**A chosen maximum zone-centre phonon frequency without LO shift sought among crystals of the ReO3 type**

Which of 10 crystals of the ReO3 type has a maximum zone-centre phonon frequency without LO shift of 677.85 cm⁻¹ within 10.00 cm⁻¹? Maximum zone-centre phonon frequency without LO shift is calculated one candidate at a time with r2SCAN in the unnamed code.

Known volumes per atom of the candidates, taken from earlier calculations, are listed below.

| candidate | volume per atom (Å³) |
|---|---|
| Na3N | 26.10 |
| Au3N | 19.63 |
| OsO3 | 12.97 |
| ReO3 | 13.15 |
| MoO3 | 13.61 |
| Cu3As | 23.24 |
| Cu3P | 20.45 |
| Li3N | 14.40 |
| Cu3N | 13.58 |
| WO3 | 13.68 |

For crystals of the ReO3 type, earlier results link a larger volume per atom mostly to a lower maximum zone-centre phonon frequency without LO shift. The choice of candidates follows this.

Starting with WO3: maximum zone-centre phonon frequency without LO shift 576.52 cm⁻¹.

Since the result falls short, the next pick has a smaller volume per atom: ReO3 at 13.15 Å³, yielding 709.33 cm⁻¹.

Above the target, so a larger volume per atom is tried next. MoO3, at 13.61 Å³, gives 526.99 cm⁻¹.

Below the target, so a smaller volume per atom is tried next. Cu3N, at 13.58 Å³, gives 667.92 cm⁻¹.

Match found after four runs: this crystal meets 677.85 cm⁻¹ within tolerance.